The task is to find which of 13 crystals that contain scandium has a band gap of 3.89 eV, within 0.20 eV. We shall calculate the band gap with PBEsol in GPAW, taking one candidate after another. The table below lists the mean nearest-neighbour distance of each candidate, taken from earlier calculations.

| candidate | structure | mean nearest-neighbour distance (Å) |
|---|---|---|
| LiLu4ScS8 | F-43m | 2.501 |
| ScZrNi4Si4 | Cmmm | 2.379 |
| ScAl3 | Cu3Au type | 2.881 |
| ScAuSi | P-6m2 | 2.601 |
| KScHf2O6 | Amm2 | 2.088 |
| ScNi | CsCl type | 2.703 |
| YScAl2O6 | R3 | 1.974 |
| Sc2Ni2SnSe | R3m | 2.525 |
| ScGaSb2 | P3m1 | 2.698 |
| SrSc2ZrO6 | P4/mmm | 2.123 |
| Sc3InO6 | R3 | 2.065 |
| Sc2GeTeSeS2 | Imm2 | 2.578 |
| ScZnGaC2 | P-4m2 | 2.210 |

Among crystals that contain scandium, a larger mean nearest-neighbour distance has mostly gone with a smaller band gap in earlier results, and this helps us decide what to try next.

First, ScZnGaC2: the calculation gives 0.00 eV.

Since the value is too low, we look for a smaller mean nearest-neighbour distance. YScAl2O6 has 1.974 Å, and its result is 4.45 eV.

The last two results define a straight line that reaches the target at a mean nearest-neighbour distance of about 2.004 Å. Sc3InO6, with 2.065 Å, is the closest of the remaining crystals, and it gives 3.94 eV.

The result is near enough to 3.89 eV, and this crystal is the one we wanted.